Looking through films with (110) faces that contain sulfur for the right electron affinity

Here is the search for an electron affinity of 4.79 eV, within 0.07 eV, among 15 films with (110) faces that contain sulfur. Each candidate was calculated in turn with LDA in GPAW. All structures had been relaxed beforehand with PBEsol. I have listed the band gap for every candidate below, as known from earlier calculations.

| candidate | crystal structure | film | band gap (eV) |
|---|---|---|---|
| HfSnS4(110) | – | 8 Å, S at the surface | 0.82 |
| Hf3Sn3Se2S10(110) | – | 8 Å, Se at the surface | 0.66 |
| Zn2SeS(110) | – | 8 Å, S at the surface | 1.86 |
| HgS(110) | – | 12 Å, S at the surface | 0.39 |
| Hg2SeS(110) | Pmc2_1 | 3.7 Å | 0.97 |
| ZnS(110) | zinc blende | 5.7 Å | 2.31 |
| AgGaS2(110) | I-42d | 12.0 Å | 1.52 |
| SnS(110) | Pnma | 9.4 Å | 0.67 |
| RbInS2(110) | I-42d | 10.4 Å | 1.93 |
| Pb2SeS(110) | P4mm | 9.2 Å | 0.73 |
| Hf3Sn3Te2S10(110) | – | 8 Å, Te at the surface | 0.26 |
| CuInS2(110) | I-42d | 5.8 Å | 0.89 |
| TiSnS4(110) | Imma | 12.5 Å | 0.38 |
| CdS(110) | zinc blende | 12.4 Å | 1.33 |
| Cd2SeS(110) | P4/mmm | 5.5 Å | 0.51 |

For films with (110) faces that contain sulfur, previous results suggest that the band gap and the electron affinity mostly move in opposite directions. Candidates with a larger band gap should therefore have a smaller electron affinity, and I chose on that basis.

Zn2SeS(110) came first and gave 4.23 eV. Too low, so I picked CdS(110), whose band gap of 1.33 eV is smaller. Its result was 4.84 eV. Since this is within the tolerance, this crystal is the answer, found after two runs.